The question: which of 11 crystals of three elements has a density of 7.24 g/cm³, within 0.30 g/cm³? The density is calculated with PBE in VASP 6.6.1, for one candidate at a time. The mean atomic mass of each candidate is known in advance. Here it is.

```
candidate,structure,mean atomic mass (u)
CaWO4,I4_1/a,48
BaVO3,cubic perovskite,47
LiInO2,I4_1/amd,38
TiNbCu2,Pmm2,67
TaMoC2,P4/mmm,75
AuSn8Sb,C222,127
Zr3TiN4,Cmmm,47
Nb2CoRu,P4/mmm,86
NiCuIr,P3m1,105
Na3SbS4,I-43m,40
V4CN3,P3m1,32
```

Earlier results for crystals of three elements show a pattern. Those with a higher mean atomic mass mostly have a higher density. This guides our choice. The first candidate is Zr3TiN4. Its density comes out at 6.78 g/cm³. The result is below the target. We move to CaWO4, with a higher mean atomic mass of 48 u. Its result is 5.88 g/cm³. Against the rule of thumb, CaWO4 takes us further from the target. The mean atomic mass is clearly not the only factor. We keep going. A higher mean atomic mass should bring the value up. So we try TiNbCu2, at 67 u. The result is 7.45 g/cm³. That is the crystal we wanted. It took three runs.